**Finding the biaxial strain in the (001) plane that gives Ga2AsP (P-4m2) a chosen strain normal to the plane**

What biaxial strain in the (001) plane gives Ga2AsP (P-4m2) a strain normal to the plane of 1.3 %, within 0.1 %? PBE calculations in VASP 6.6.1 provide the answer. Calculations are available only at -1.6, -0.8, +0.8 and +1.6 %.

Starting at -0.8 %, the value is 0.7 %. So far the result is too low, and a crystal that is stretched in a plane usually gets thinner across it. The search therefore continues with -1.6 %, giving 1.3 %. This meets the target: at -1.6 % the value is 1.3 %, found after two runs.